Using SIESTA 5.4.2 with revPBE, we go through 10 crystals that contain aluminium, one at a time, to find a minimum direct gap of 5.758 eV within 0.100 eV. The geometries used here come from an earlier relaxation with PBE. The candidates and their mean atomic mass, which is known in advance, are as follows.

```
candidate,structure,mean atomic mass (u)
CaHfAl2O6,Imm2,37
Al2O3,R-3,20
ScAlO3,Pnma,24
CaAl4PbS8,P422,44
Y2AlBN4,Cm,34
AlFe2BiO6,R3,44
Al2Ga3P5,R3m,42
BaHfAl2O6,Imm2,47
BaHfAl2O6,R32,47
CaAl4PbTe8,P422,98
```

Among crystals that contain aluminium, a higher mean atomic mass has mostly gone with a smaller minimum direct gap in earlier results, which helps us decide what to try. We start with ScAlO3, whose minimum direct gap comes out as 4.753 eV. We need to go up, so we try a lower mean atomic mass: Al2O3 at 20 u, which gives 5.777 eV. This is close enough, so the search ends with this crystal after two runs.